We want the biaxial strain in the (001) plane at which AlGaInP3 (Imm2) has a minimum direct gap of 1.42 eV, to within 0.01 eV, and we find it with PBE calculations in Quantum ESPRESSO 7.5. The possible settings are -1.5, 0, +1.5 and +3 %. Runs at other values are not an option.

The search opens at 0 %, with a result of 1.36 eV. That lies below the target. To see which way to go, a second run is made at -1.5 %, and it gives 1.42 eV. This is close enough to the target of 1.42 eV, and the search stops.